The aim is to identify, among 12 crystals of space group P6_3/mmc, a crystal whose mean nearest-neighbour distance is 2.621 Å to within 0.040 Å. Candidates are calculated one after another with PBEsol using GPAW. The mean atomic mass, known for all candidates, is given in the table below.

```
candidate,mean atomic mass (u)
Au2Si,141
ScInO3,42
In,115
MgCd2Pb,114
NbAs,84
Na2SnPb,93
Fe3Ge,60
TaAs,128
LiNbS2,41
AlMo4C3,56
Ta2GaC,111
CuAu2,152
```

Earlier results for crystals of space group P6_3/mmc show that those with a higher mean atomic mass mostly have a larger mean nearest-neighbour distance. This guides the choice of the next candidate. AlMo4C3 is taken first. Its mean nearest-neighbour distance comes out as 2.197 Å. Since the result is below target, Na2SnPb is chosen for its higher mean atomic mass of 93 u. It gives 3.149 Å. The value is above the target. Next comes a crystal with a lower mean atomic mass: Fe3Ge, at 60 u. Its result is 2.493 Å. This result is too low. A crystal with a higher mean atomic mass is therefore next. This is NbAs, with a mean atomic mass of 84 u. It gives 2.610 Å. With this result the target of 2.621 Å is met within the tolerance, and this crystal is therefore the answer.